For Zr3GeO8 (I-42m), the question is which biaxial strain in the (001) plane gives a minimum direct gap of 4.03 eV, with a tolerance of 0.01 eV. The runs use LDA in CP2K 2026.2. Calculations are available only at -0.8, 0, +0.8 and +1.6 %.

The search begins at -0.8 %, which gives 4.32 eV. The search began at the end of the range of settings, where the result came out too high. This leaves settings on one side only. With 0 % the calculation gives 4.23 eV.

Drawing a straight line through the last two results puts the target near +1.78 %. The run is made at +1.6 %, the nearest available setting, and gives 4.03 eV. This meets the target of 4.03 eV within the tolerance, which ends the search.